# Determination of the biaxial strain in the (100) plane that yields a target mean nearest-neighbour distance in Al3FeCo4 (P4/mmm)

Calculations with MACE-MPA-0 in MACE 0.3.16 are used to find the biaxial strain in the (100) plane at which the mean nearest-neighbour distance of Al3FeCo4 (P4/mmm) is 2.465 Å, within 0.002 Å. Only the settings 0, +1, +2 and +3 % are accessible to the calculations.

The search begins at +1 %, where the value is 2.471 Å. The current value is too high. It is known that stretching a crystal usually moves its atoms apart. The search therefore moves to 0 %, which yields 2.461 Å. The search ends without a suitable setting. Although 2.465 Å lies between the results for the adjacent settings 0 % and +1 %, both fall outside the tolerance. The nearer result is that for 0 %, 2.461 Å, and a straight line between the two reaches the target at about +0.4 %.